## Target ionisation energy of Li3As (Fm-3m) and the corresponding thickness of a film with (110) faces

Calculations with PBE in VASP 6.6.1 were used to find the thickness of a film with (110) faces at which Li3As (Fm-3m) attains an ionisation energy of 3.961 eV, within 0.009 eV. Results can be obtained at 6.5, 10.8, 15.2 and 19.5 Å, and at no other settings.

Initially, a value of 3.934 eV was obtained at 19.5 Å.

Since the first run, at the outermost setting, gave too low a value, only one direction was left open. Accordingly, 15.2 Å was examined next, and 3.957 eV was obtained.

The value agrees with the target of 3.961 eV within the tolerance, and the search was therefore stopped after two runs.